Among 11 crystals of four elements, one with a minimum direct gap of 1.2 eV, within 0.1 eV, was sought. Candidates were calculated one after another with LDA, using SIESTA.

Below, each candidate is listed with its formation energy, taken from earlier calculations.

| candidate | structure | formation energy (eV/atom) |
|---|---|---|
| CaMg2PN | P4/mmm | −1.10 |
| Cd5Hg3SeS7 | P3m1 | −0.55 |
| Ba2BiAsO6 | Fm-3m | −2.32 |
| SiGe2SnO8 | Cmm2 | −2.17 |
| Hg2SnPb2S5 | R3m | −0.49 |
| BaSrW2O8 | I-4 | −3.06 |
| Ga2B2PN3 | Pmm2 | −0.32 |
| Ba2NaBrO6 | Fm-3m | −1.90 |
| YAl3B2N6 | Cm | −1.37 |
| Zn3GaInO6 | R3m | −2.01 |
| MgCdTeS | R3m | −0.76 |

The choice of candidates followed earlier results for crystals of four elements, in which a higher formation energy mostly came with a smaller minimum direct gap.

First, CaMg2PN was taken, giving a minimum direct gap of 0.3 eV. Too low. The search moved to a lower formation energy and chose Ba2NaBrO6, at −1.90 eV/atom, which gave 0.5 eV. The value lay below the target, so Ba2BiAsO6, with a lower formation energy (−2.32 eV/atom), followed. It gave 2.2 eV. The straight line through the last two points reached the target at a formation energy near −2.07 eV/atom. The next candidate was therefore Zn3GaInO6, whose formation energy is −2.01 eV/atom. It gave 1.2 eV. This was the crystal sought, and the search ended after four runs.